Tuning the refractive index of PtP2 (Pa-3) by biaxial strain in the (001) plane

The question is at which biaxial strain in the (001) plane the refractive index of PtP2 (Pa-3) reaches 4.50, to within 0.03. We answer it by calculation with PBEsol in VASP. The calculations are limited to a fixed set of settings, namely -1.5, 0, +1.5 and +3 %, and no values in between are available.

At 0 %, the starting point, the result is 4.32. We are too low, but one run does not show which direction raises the value. A second run at -1.5 % gives 4.26. Since the change went the wrong way, the next run goes to the other side, at +3 %, and yields 4.55. The target lies between the results at 0 % and +3 %, so we try +1.5 %, which lies between them. It gives 4.42. Between the neighbouring settings +1.5 % and +3 % the result passes the target of 4.50, yet neither run falls within the tolerance. The best we have is +3 %, which gives 4.55. If we interpolate linearly, the target corresponds to about +2.4 %.